# Screening crystals of space group R3 that contain oxygen for a prescribed mean nearest-neighbour distance

Calculations with PBEsol in SIESTA 5.4.2 are used to search 13 crystals of space group R3 that contain oxygen for one with a mean nearest-neighbour distance of 2.12 Å, within 0.01 Å. Only one candidate is calculated at a time.

For all candidates, the mean atomic mass is known in advance. The values are as follows.

```
candidate   mean atomic mass (u)
InCuSn2O6                  51.18
Na2Sb2S3O3                 43.37
InCuSi2O6                  33.05
GaCuSiSnO6                 37.61
GaCuSn2O6                  46.67
InCuGe2O6                  41.96
K2BiSbO6                   50.49
LiAgBi2O6                  62.88
ScGa3O6                    35.01
LiSn2BiO6                  54.93
Hf2InCuO6                  63.13
La2CdNiO6                  54.49
LiZr2BiO6                  49.44
```

Earlier results for crystals of space group R3 that contain oxygen show a tendency for a higher mean atomic mass to go with a larger mean nearest-neighbour distance, and this tendency guides the search. InCuSi2O6 is calculated first. The result is 1.84 Å. A value below the target calls for a crystal with a higher mean atomic mass. The choice falls on LiSn2BiO6 (54.93 u), which yields 2.11 Å. The crystal sought has thus been found, after two runs.